## Selection from crystals that contain fluorine by minimum optical phonon frequency

The question was which of 10 crystals that contain fluorine has a minimum optical phonon frequency of 45.8 cm⁻¹, within 1.0 cm⁻¹. The minimum optical phonon frequency was calculated with rVV10 in the unnamed plane-wave code, for one candidate at a time.

Listed below is the bulk modulus of each candidate, taken from earlier calculations.

<table>
<tr><th>candidate</th><th>bulk modulus (GPa)</th></tr>
<tr><td>CuH12C4N20F2 (P4nc)</td><td>31.3</td></tr>
<tr><td>HgH4C3NF2 (P-1)</td><td>28.4</td></tr>
<tr><td>La2SeCl2F2 (R-3m)</td><td>44.3</td></tr>
<tr><td>SiH22C16Br6N2F2 (P-1)</td><td>13.7</td></tr>
<tr><td>C4S3F4 (P-1)</td><td>12.0</td></tr>
<tr><td>PH2SeC8F3 (P-1)</td><td>16.3</td></tr>
<tr><td>TeH2C10O2F4 (P-1)</td><td>15.7</td></tr>
<tr><td>GeSnF4 (P2_1)</td><td>21.7</td></tr>
<tr><td>PH2C8OF3 (P-1)</td><td>16.4</td></tr>
<tr><td>SnAs2H22C16Br6F2 (P-1)</td><td>10.6</td></tr>
</table>

In the search, use was made of earlier results for crystals that contain fluorine, which show that a higher minimum optical phonon frequency is mostly found together with a higher bulk modulus. First, SiH22C16Br6N2F2 was calculated, with a result of 23.2 cm⁻¹. Too low a result was obtained, and the next candidate, CuH12C4N20F2, was picked for its higher bulk modulus of 31.3 GPa. Its result is 46.3 cm⁻¹. This lies within the tolerance, and the search was stopped after two runs, with this crystal as the result.